In this exercise we ask at which biaxial strain in the (001) plane the density of MnZn3 (P4/mmm) reaches 8.09 g/cm³, within 0.01 g/cm³. We answer the question with PBEsol calculations in GPAW 26.7.0. You are limited to the settings -0.8, 0, +0.8 and +1.6 %, and no runs can be made at values in between.

We begin with a run at 0 %, which gives 8.03 g/cm³.

Our current result is too low, and we know that stretching a crystal usually lowers its density. This tells us which side of the range to search, and the next run, with −0.8 %, gives 8.09 g/cm³.

Since the value now falls within the tolerance, no further runs are needed, and the search finishes after two runs.